Calculations with MACE-MPA-0, run in MACE 0.3.16, can tell us at which biaxial strain in the (0001) plane the volume per atom of Fe3Ni4Pt (R-3m) comes to 12.443 Å³, within a tolerance of 0.020 Å³. The calculations can only be carried out at a fixed set of settings, namely 0, +0.75, +1.5 and +2.25 %.

The first run, at 0 %, gives 12.079 Å³.

It is known that stretching a crystal usually gives it more volume. Because the result obtained so far is too low, the next run uses +0.75 %, and it yields 12.203 Å³.

A linear estimate from the last two runs puts the target near +2.20 %. The nearest setting we can use is +2.25 %, and it yields 12.448 Å³.

This is close enough to the target of 12.443 Å³, so the search stops after three runs.

Taken together, the runs described above look like this, listed in the order they were performed.

```
strain (%),volume per atom (Å³)
0,12.079
0.75,12.203
2.25,12.448
```